Among 10 silver-doped crystals, one with a change in volume per atom of 0.4 %, within 0.1 %, is sought. Calculations with r2SCAN in the unnamed plane-wave code are run one candidate at a time. The table below shows the distance to the site's neighbours for each candidate. The values come from earlier calculations.

<table>
<tr><th>candidate</th><th>crystal structure</th><th>defect</th><th>mean distance to neighbours (Å)</th></tr>
<tr><td>MgMoO4</td><td>C2/m</td><td>Ag-doped, cell of 24 atoms</td><td>2.235</td></tr>
<tr><td>CdSnP2</td><td>I-42d</td><td>Ag-doped, cell of 32 atoms</td><td>2.494</td></tr>
<tr><td>GaAs</td><td>wurtzite</td><td>Ag-doped, cell of 36 atoms</td><td>2.525</td></tr>
<tr><td>MnGa2Se4</td><td>I-4</td><td>Ag-doped, cell of 35 atoms</td><td>2.614</td></tr>
<tr><td>AlPt3</td><td>P4/mbm</td><td>Ag-doped, cell of 32 atoms</td><td>2.841</td></tr>
<tr><td>In2S3</td><td>R-3c</td><td>Ag-doped, cell of 40 atoms</td><td>2.609</td></tr>
<tr><td>SrTiO3</td><td>I4/mcm</td><td>Ag-doped, cell of 40 atoms</td><td>2.038</td></tr>
<tr><td>MgIn2S4</td><td>spinel</td><td>Ag-doped, cell of 28 atoms</td><td>2.504</td></tr>
<tr><td>MgZn5O6</td><td>Cm</td><td>Ag-doped, cell of 36 atoms</td><td>2.215</td></tr>
<tr><td>WO3</td><td>P6/mmm</td><td>Ag-doped, cell of 24 atoms</td><td>1.990</td></tr>
</table>

For silver-doped crystals, earlier results link the distance to the site's neighbours and the change in volume per atom. A larger distance to the site's neighbours mostly means a smaller change in volume per atom. The choice of candidates follows this rule.

Ag-doped MgMoO4 is the first candidate. It gives 3.8 %. Too high. A crystal with a larger distance to the site's neighbours is next. Ag-doped AlPt3 has 2.841 Å and gives 0.4 %. This matches the target of 0.4 %. The search stops with this crystal.